Among 9 cadmium-doped crystals, a crystal with a change in volume per atom of 4.44 %, within 0.10 %, is sought. Candidates are calculated one after another with PBEsol, using VASP 6.6.1.

Earlier calculations provide the distance to the site's neighbours for every candidate. These values are given in the following table.

| candidate | crystal structure | defect | mean distance to neighbours (Å) |
|---|---|---|---|
| Ni3Sn | P6_3/mmc | Cd-doped, cell of 24 atoms | 2.633 |
| Ga5As3P2 | R3m | Cd-doped, cell of 30 atoms | 2.531 |
| InAlSb2 | R3m | Cd-doped, −1% biaxial strain in the (0001) plane, cell of 28 atoms | 2.755 |
| Ga2HgSe4 | I-4 | Cd-doped, cell of 35 atoms | 2.635 |
| GaAlN2 | Pmn2_1 | Cd-doped, cell of 32 atoms | 2.174 |
| MgZnSiO4 | I2_12_12_1 | Cd-doped, cell of 28 atoms | 2.166 |
| LaAlO3 | R-3c | Cd-doped, cell of 40 atoms | 2.135 |
| Mg2Al5 | I4/mmm | Cd-doped, cell of 35 atoms | 2.968 |
| ZnHgS2 | P3m1 | Cd-doped, cell of 36 atoms | 2.535 |

The choice of the next candidate is guided by earlier results for cadmium-doped crystals, in which a larger distance to the site's neighbours is mostly accompanied by a smaller change in volume per atom. For Cd-doped Ga2HgSe4, the first candidate, the result is −0.03 %. The result lies below the target. Moving to a smaller distance to the site's neighbours, the next candidate is Cd-doped LaAlO3 (2.135 Å), which gives 4.46 %. With this result inside the tolerance, the search identifies this crystal as the one sought.